## Screening of films with (001) faces that contain selenium for surface energy

For 9 films with (001) faces that contain selenium, the question is which one reaches a surface energy of 0.7 J/m² within 0.1 J/m². One candidate after another is calculated with SevenNet-l3i5, using SevenNet. Known from earlier calculations, the mean nearest-neighbour distance of the candidates is as follows.

```
candidate      crystal structure    film  mean nearest-neighbour distance (Å)
PdTeSe(001)                 C2/m  11.5 Å                                2.574
Ni3Se4(001)                 C2/m  15.8 Å                                2.361
PdSe2(001)                  Pa-3   9.3 Å                                2.481
GaMo4Se8(001)              F-43m  15.2 Å                                2.473
BaSe(001)              rock salt   9.8 Å                                3.285
RhPSe(001)                 P2_13  11.6 Å                                2.321
NiAsSe(001)                P2_13   5.9 Å                                2.361
PbSe(001)              rock salt   6.2 Å                                2.834
CaSe(001)              rock salt  11.9 Å                                2.944
```

For films with (001) faces that contain selenium, earlier results indicate that the surface energy is mostly lower where the mean nearest-neighbour distance is larger. This trend guides the choice. The search starts with NiAsSe(001), whose surface energy is found to be 0.4 J/m². Because the last result is too low, RhPSe(001) is chosen next for its smaller mean nearest-neighbour distance, 2.321 Å. It yields 0.7 J/m². In total two runs were needed to find the crystal that was looked for.